Finding the biaxial strain in the (0001) plane that gives Si3N4 (P6_3/m) a chosen density

In this example, the question is at which biaxial strain in the (0001) plane the density of Si3N4 (P6_3/m) reaches 3.10 g/cm³, within 0.01 g/cm³. To answer it, we run calculations with PBE in VASP 6.6.1. In this tutorial, the only settings we can run are -1.5, -0.75, 0, +0.75 and +1.5 %.

As a first run, we take 0 %. This gives 3.13 g/cm³.

So far the value is too high. Since stretching a crystal usually lowers its density, the next setting should lie on the side this points to, so we try +1.5 %. It gives 3.06 g/cm³.

A straight line through the last two runs reaches the target at about +0.64 %. The nearest available setting is +0.75 %, which gives 3.10 g/cm³.

This result is close enough to the target of 3.10 g/cm³, and the search stops here after three runs.